I want the gap between filled and empty levels of SnO2 (rutile) to come to 0.854 eV, within 0.080 eV, and I search for the share of O replaced by P that achieves this with r2SCAN calculations in the unnamed plane-wave code. You can choose among 0, 3.12, 6.25 and 12.5 %, since these are the settings at which runs can be done.

At 6.25 %, the first result is 0.708 eV. I am below the target and do not yet know in which direction to go. At 0 % I get 1.768 eV.

0 % and 6.25 % enclose the target, so 3.12 % comes next. It gives 0.903 eV. Close enough: the search finishes here, after three runs in total. If I interpolate between the runs, I expect exactly 0.854 eV at about 3.91 %.